The search varies the biaxial strain in the (0001) plane until the band gap of WS2 (P6_3/mmc) matches 1.24 eV within 0.01 eV, using HSE06 in PySCF. The crystal structures come from an earlier relaxation with a different method, PBE+D3(BJ). Runs are possible at -2.4, -1.2, 0, +1.2 and +2.4 % only.

The initial setting is 0 %, and the result is 1.37 eV.

That exceeds the target. To learn which way to go, a second run at -2.4 % follows and returns 1.42 eV.

That step led away from the target, so the search turns to +2.4 % and obtains 1.24 eV.

With this result inside the tolerance, the search concludes after three runs.